Which of 9 crystals that contain strontium has a minimum direct gap of 0.860 eV, within 0.100 eV? The minimum direct gap was calculated with WC in GPAW, one candidate at a time. The crystal structures were relaxed beforehand with r2SCAN, a different method from the one used for the values here. The candidates are listed below together with their mean atomic mass, which was already available.

| candidate | mean atomic mass (u) |
|---|---|
| SrF2 (fluorite) | 42 |
| Sr2NbAlO6 (P4/mmm) | 39 |
| Sr2Sn (Pnma) | 98 |
| Sr2ZnP2 (I4/mmm) | 61 |
| BaSrZr2O6 (P4/mmm) | 50 |
| Sr6BiSbN2 (Fm-3m) | 88 |
| Sr3As4 (Fdd2) | 80 |
| Ba3SrZr2O8 (Amm2) | 58 |
| NaSrHfNbO6 (F-43m) | 48 |

For crystals that contain strontium, previous calculations suggest a simple rule: where the mean atomic mass is higher, the minimum direct gap is mostly smaller. The next candidate is picked accordingly. The first candidate is BaSrZr2O6, whose minimum direct gap comes out at 3.252 eV. Since the value is too high, the next candidate should have a higher mean atomic mass. That is Sr3As4, at 80 u, and it yields 0.826 eV. This crystal is the one we were looking for, so the search stops here.